At what share of In replaced by Ga does In2SbAs (P-4m2) arrive at a lattice parameter c of 6.254 Å, give or take 0.020 Å? The search below answers this with PET-MAD-S 1.6 calculations in UPET 0.3.1. Runs are available at 0, 25, 50, 75 and 100 % and at no other settings.

The search begins at 75 %, where the result is 6.038 Å. That is too low, but a single run does not reveal which way to go, so a second run follows at 100 %. It gives 5.936 Å. A linear estimate from the last two runs points to roughly 22 %, so the next run uses the nearest available setting, 25 %, and yields 6.249 Å. This result is close enough to the target of 6.254 Å, and the search stops.